We search for the share of Ti replaced by Hf at which the volume per atom of TiO2 (P4_2/mnm) reaches 10.972 Å³ within 0.100 Å³, computing each run with MACE-MPA-0+D3(BJ) in MACE. The setup permits runs at 0, 25, 50, 75 and 100 %. No intermediate or further settings enter the calculation.

The first run, at 75 %, gives 12.040 Å³. This is too high, and one run does not show which way to go, so we make a second run at 50 %. It gives 11.497 Å³. From a linear estimate through the last two points, the target lies at about 26 %. At the nearest setting, 25 %, we find 10.993 Å³. That meets the tolerance, so no further run is needed.